This search uses PBE+D3(BJ) in VASP to find out at which biaxial strain in the (0001) plane the volume per atom of BiSb3Te6 (R3m) comes to 31.036 Å³, within 0.070 Å³. The available settings are limited to -4.5, -3, -1.5 and 0 %.

At 0 %, the first result is 31.982 Å³. So far the result is too high, and stretching a crystal usually gives it more volume. That points to −3 %, and the run there gives 31.068 Å³. This result is within tolerance, and the search is done.